**A crystal with a set minimum direct gap among crystals of space group P3m1**

Looking among 15 crystals of space group P3m1 for a minimum direct gap of 1.3 eV within 0.1 eV. Minimum direct gap is calculated for one candidate at a time, with WC in FLEUR. Before these runs, each structure was relaxed with PBE. The candidates, with mean atomic mass as already known:

| candidate | mean atomic mass (u) |
|---|---|
| YAlN2 | 36 |
| Al2GaAs3 | 58 |
| ScInN2 | 47 |
| Si5Ge | 36 |
| CaGaGeH | 46 |
| Na2AuBr2Cl | 73 |
| ScAl2InN4 | 34 |
| Al2GaP3 | 36 |
| Ga3AlN4 | 37 |
| AlGa2As3 | 65 |
| Pb2SbI | 166 |
| ScAlIn2N4 | 45 |
| MgSiN2 | 20 |
| SiPbC2 | 65 |
| Mg3Cd3Se5S | 70 |

For crystals of space group P3m1, earlier results link a higher mean atomic mass mostly to a smaller minimum direct gap, which guides the next choice.

1. First candidate: Pb2SbI, minimum direct gap 0.6 eV.
2. The result is too low, so Na2AuBr2Cl follows, its mean atomic mass lower at 73 u. Result 1.1 eV.
3. That is too low, so the next candidate has a lower mean atomic mass: AlGa2As3, with 65 u. It gives 0.4 eV.
4. With AlGa2As3 the result moved away from the target. So mean atomic mass is not all that counts, and the search continues. To bring the value up, we go to a crystal with a lower mean atomic mass: MgSiN2, at 20 u. This gives 1.5 eV.
5. Linear estimate from the last two results: mean atomic mass about 28 u. Closest remaining is ScAl2InN4, at 34 u, giving 1.6 eV.
6. ScAl2InN4 moved away from the target, against the rule of thumb, so mean atomic mass is not all that counts. The search continues. To bring the result down, ScInN2 was tried, having a higher mean atomic mass of 47 u. It gives 1.3 eV.

That meets the target. The search ends with this crystal after six runs.